This search goes through 9 crystals of three elements, calculating the band gap of each in turn with AK13 in VASP, until one reaches 3.210 eV within 0.100 eV. Before the calculations, each structure was relaxed with HSE06. The table below lists the mean atomic mass of each candidate, which is already known.

| candidate | structure | mean atomic mass (u) |
|---|---|---|
| MgSiO3 | Cmcm | 20.08 |
| CaSn2O5 | C2/c | 44.69 |
| HgPbS2 | P-4m2 | 117.98 |
| SrTiO3 | I4/mcm | 36.70 |
| GaBiO3 | Cm | 65.34 |
| CaGe2O5 | C2/c | 33.17 |
| Sr3SiO | Imma | 61.39 |
| GaAlN2 | P3m1 | 31.18 |
| ZnGeO3 | R-3 | 37.20 |

Earlier results for crystals of three elements show that those with a higher mean atomic mass mostly have a smaller band gap. This guides the choice.

1. The first candidate is GaAlN2, and its band gap comes out as 3.856 eV.
2. With the value too high, CaSn2O5 is tried next for its higher mean atomic mass of 44.69 u. Result: 2.888 eV.
3. Drawing a straight line through the last two points suggests a mean atomic mass of roughly 40.20 u, so ZnGeO3 (37.20 u) is next. It gives 3.520 eV.

Outcome: no crystal found. The results and the guiding rule point to a mean atomic mass between 37.20 u and 44.69 u for the wanted crystal, with 3.210 eV as the aim, yet no untried candidate lies in that interval. Runs made: three runs. Closest result: 3.520 eV, for ZnGeO3.